### Matching the density of Bi2SeO2 (I4/mmm) to a target by changing the biaxial strain in the (001) plane

This section finds the biaxial strain in the (001) plane that gives Bi2SeO2 (I4/mmm) a density of 9.297 g/cm³. The tolerance is 0.020 g/cm³. MACE-MPA-0 calculations in MACE are used. Only the settings -1.6, -0.8, 0, +0.8 and +1.6 % can be used.

At 0 %, the first run gives 9.214 g/cm³. The current result is too low. It is known that stretching a crystal usually lowers its density. This points to −1.6 %, which gives 9.388 g/cm³. A linear estimate from the last two runs puts the target near −0.76 %. We run at −0.8 %, the closest setting, and get 9.300 g/cm³. This is within the tolerance, so the search ends.